# On the shear strain between [11-20] and [1-100] required for a given band gap in CdTe (wurtzite)

The aim is to find the shear strain between [11-20] and [1-100] at which CdTe (wurtzite) has a band gap of 1.115 eV, to within 0.005 eV. Calculations were carried out with r2SCAN in the unnamed plane-wave code. Runs can be carried out at 0, +1.5, +3 and +4.5 % and at no other settings.

The value obtained at 0 %, the starting point, is 1.211 eV.

With the first run at the outermost setting and its value too high, only settings on the opposite side are left to consider. The next run, at +3 %, gives 1.150 eV.

Fitting a straight line to the two most recent points suggests about +4.7 %. The closest setting that can be used is +4.5 %, where the result is 1.116 eV.

As this lies within the tolerance around the target value, 1.115 eV, the search stops here after three runs.

All of the runs discussed so far are collected in the table below, in chronological order.

| strain (%) | band gap (eV) |
|---|---|
| 0 | 1.211 |
| 3 | 1.150 |
| 4.5 | 1.116 |